The task was to find the pressure that brought the Fermi velocity of Ti2SiGe (Pmmm) to 4.6 ×10⁵ m/s, within 0.1 ×10⁵ m/s. Calculations were done with PBEsol in Quantum ESPRESSO. The available runs covered 0, 5, 10 and 20 GPa and no other settings.

A first run at 0 GPa gave 3.9 ×10⁵ m/s. Because the first run, at an extreme setting, already gave a value that was too low, the search could only move in one direction. 5 GPa came next and gave 4.0 ×10⁵ m/s. The last step went the right way but not far enough, so the next run was at 10 GPa. It gave 4.1 ×10⁵ m/s. The previous step fell short, so 20 GPa, further along, came next. It gave 4.6 ×10⁵ m/s. This was within the tolerance, and the search ended after four runs.